Here 16 crystals that contain selenium are screened for a band gap of 0.47 eV, with a tolerance of 0.08 eV, by calculating one candidate after the other with r2SCAN in VASP. For all candidates the mean atomic mass is known in advance, as shown in the following table.

| candidate | structure | mean atomic mass (u) |
|---|---|---|
| Al3CuAs2Se2 | P-4m2 | 57 |
| Ta4AlTe4Se4 | F-43m | 121 |
| AlCuSeS | P-4 | 50 |
| Hg6Te5Se | P2/m | 160 |
| Na2HgSnSe3S | Cm | 79 |
| Mg3Cd2Te3Se2 | Cm | 84 |
| MgCdHg2Se4 | Pmm2 | 107 |
| GeSn4PbSe6 | C2/m | 102 |
| HfTiV2Se8 | Cmm2 | 80 |
| Ga2Se2S | Cm | 66 |
| Bi4TeSeO4 | Cmmm | 111 |
| Al3InSe4 | Pm-3m | 64 |
| GaHgSe2 | I4/mcm | 107 |
| MnCd3Se4 | Pmm2 | 89 |
| Fe2Te3Se | Pm | 96 |
| MgIn2Se4 | I-42m | 81 |

The choice of candidates is guided by earlier results for crystals that contain selenium, in which a higher mean atomic mass has mostly gone together with a smaller band gap.

The search begins with MgCdHg2Se4, for which the band gap is 0.58 eV. As the result lies above the target, the search continues with Bi4TeSeO4, where the mean atomic mass is higher at 111 u, and obtains 0.46 eV. That matches the target of 0.47 eV, and the search ends after two runs.